Which of the crystals of space group Pmm2 that contain iodine has the wanted lattice parameter a

Among 9 crystals of space group Pmm2 that contain iodine, we look for a lattice parameter a of 3.856 Å within 0.040 Å. Candidates are run one after another, with r2SCAN in VASP. The table lists the known mean atomic mass of every candidate.

| candidate | mean atomic mass (u) |
|---|---|
| MgCuPI | 61.43 |
| SrCaAsI | 82.38 |
| MgZnPI | 61.89 |
| CsSnIBrCl | 98.77 |
| BaCaAsI | 94.81 |
| CaMgAsI | 66.55 |
| BaPbPI | 125.60 |
| BaCaPI | 83.82 |
| MgCoPI | 60.28 |

For crystals of space group Pmm2 that contain iodine, those with a higher mean atomic mass mostly have a larger lattice parameter a. We use this to choose the next candidate. The search begins with CsSnIBrCl. The result is 5.827 Å. Above target. MgCoPI has a lower mean atomic mass, 60.28 u, and gives 3.844 Å. That is the crystal we were after. The search ends.